This section describes a search over 11 crystals that contain lithium. The target is a volume per atom of 12.40 Å³, with a tolerance of 0.20 Å³, and each volume per atom is computed with PBE in VASP, one candidate at a time. We start from the known mean atomic mass of each candidate, listed here.

| candidate | mean atomic mass (u) |
|---|---|
| BaLiGaF6 (P312) | 36.44 |
| NaLi2TiCuSe4 (P-42m) | 51.57 |
| LiZnBe2Al2 (Pm) | 24.05 |
| LiTi2O4 (spinel) | 23.81 |
| LiTaO3 (R32) | 47.18 |
| LiNbO3 (cubic perovskite) | 29.57 |
| LiCuH2 (I-42d) | 18.13 |
| Li2ZrO3 (C2/c) | 25.52 |
| LiRh3 (Imm2) | 78.92 |
| CaLi2SiO4 (I-42m) | 18.25 |
| Li2O3 (C2/m) | 12.38 |

For crystals that contain lithium, earlier calculations show that the volume per atom is mostly larger where the mean atomic mass is higher. We made use of this trend when choosing candidates.

The search begins with LiTi2O4. Its volume per atom is 10.77 Å³. The result is below the target. We therefore pick LiNbO3, whose mean atomic mass is higher at 29.57 u, and obtain 12.36 Å³. This crystal therefore meets the requirement, which completes the search after two runs.